# Finding the pressure that gives Hf2WMo3N6 (P3m1) a chosen lattice parameter c

Which pressure gives Hf2WMo3N6 (P3m1) a lattice parameter c of 17.1905 Å, within 0.0030 Å? Calculations with PBEsol, carried out in VASP 6.6.1, settle this. Runs can be carried out at 0, 2, 4 and 6 GPa, and at no other setting.

A first run at 0 GPa gives 17.2356 Å. So far the value is too high. The relevant fact is that pressure usually shortens the lattice parameters. Accordingly, 2 GPa is tried next. Its result is 17.2121 Å.

Fitting a straight line through the last two runs suggests about 3.8 GPa. At 4 GPa, the nearest available setting, the value is 17.1890 Å. This meets the target of 17.1905 Å within the tolerance. Three runs were needed in total.